# Which biaxial strain in the (100) plane gives Ga8As3P5 (Pm) the wanted band gap

To find the biaxial strain in the (100) plane that gives Ga8As3P5 (Pm) a band gap of 0.74 eV within 0.01 eV, I ran PBE calculations in VASP. The available settings for runs are 0, +0.5, +1 and +1.5 %, and no others.

Run one, at 0 %: 0.89 eV. With the first run at the limit of the range giving a value that was too high, every remaining setting lies on one side of it. Next in line was +1 %, which gave 0.84 eV.

Since the last step helped but not enough, the next setting is +1.5 %, which gives 0.74 eV. This meets the target of 0.74 eV within the tolerance, and the search stops after three runs.